Calculations with r2SCAN in the unnamed code, one candidate at a time, are used to find which of 9 crystals of space group Cmcm has a formation energy of -0.8443 eV/atom, allowing 0.1000 eV/atom.

Previous calculations supply the starting point here, namely the mean nearest-neighbour distance of each candidate:

| candidate | mean nearest-neighbour distance (Å) |
|---|---|
| ZrSi2 | 2.571 |
| BiSbSe4 | 2.530 |
| Rb2PbO3 | 2.326 |
| Ca2InN | 2.510 |
| ScSi | 2.599 |
| SrLa2O4 | 2.415 |
| Na9Pb4 | 3.203 |
| LiTaO3 | 1.899 |
| ZrSn2 | 2.974 |

Earlier results for crystals of space group Cmcm offer a useful guide: among them, a larger mean nearest-neighbour distance mostly goes with a higher formation energy. That pattern shapes the choice of which candidate to try. To start with, Na9Pb4 is calculated and gives -0.2440 eV/atom. That is too high, so the next candidate should have a smaller mean nearest-neighbour distance: ScSi, with 2.599 Å. It gives -0.8898 eV/atom. That is within the tolerance, so this crystal is the one the search was looking for, found after two runs.